Using VASP with PBE, we determine the biaxial strain in the (100) plane at which the density of InGe2SbTe5 (Cm) comes to 5.593 g/cm³, allowing a tolerance of 0.020 g/cm³. Runs are limited to 0, +1.5, +3 and +4.5 %, and no intermediate settings are available.

Starting at +4.5 %, we obtain 5.282 g/cm³. Physically, stretching a crystal usually lowers its density. As the value so far is too low, the next run was made with +3 %, which yields 5.444 g/cm³.

The last two results define a straight line that meets the target at about +1.6 %. At +1.5 %, the nearest setting available, the value is 5.602 g/cm³. This agrees with the target of 5.593 g/cm³ within the tolerance, and the search ends after three runs.